Which of 11 crystals that contain sulfur has a minimum direct gap of 2.290 eV within 0.070 eV? The minimum direct gap is calculated with PBEsol0 in the unnamed code, one candidate at a time. Structural relaxation was carried out beforehand with PBE.

The known mean atomic mass of the candidates is as follows:

```
candidate          mean atomic mass (u)
YAuS2 (P3m1)                      87.50
Zn3CdS4 (P3m1)                    54.60
Mg3ZnSe3S (R3m)                   50.91
ZnPb3Se3S (R3m)                  119.49
ZnCd2Se2S (I-4m2)                 80.03
ZnCd3Se3S (R3m)                   83.95
Mg2ZnSe2S (I-4m2)                 50.67
ZnBe3Se3S (R3m)                   45.17
ZnS (P6_3mc)                      48.72
ZrSO (P4/nmm)                     46.43
KBiS2 (R-3m)                      78.05
```

For crystals that contain sulfur, earlier results indicate that the minimum direct gap is mostly smaller where the mean atomic mass is higher. This guides the choice.

We start with ZnS, whose minimum direct gap comes out as 3.788 eV. The value exceeds the target, so YAuS2, with a higher mean atomic mass of 87.50 u, comes next and gives 1.444 eV. The straight line through the last two results reaches the target near a mean atomic mass of 73.50 u. The nearest candidate left is KBiS2 (78.05 u), with 3.011 eV. Linearly, the last two results point to a mean atomic mass of about 82.40 u. Among the remaining candidates, ZnCd3Se3S (83.95 u) is closest. It gives 2.163 eV. A linear estimate from the last two results places the target at a mean atomic mass of about 83.07 u. The closest remaining candidate is ZnCd2Se2S, at 80.03 u, which gives 2.253 eV. This result is within tolerance of the target, so this is the crystal sought.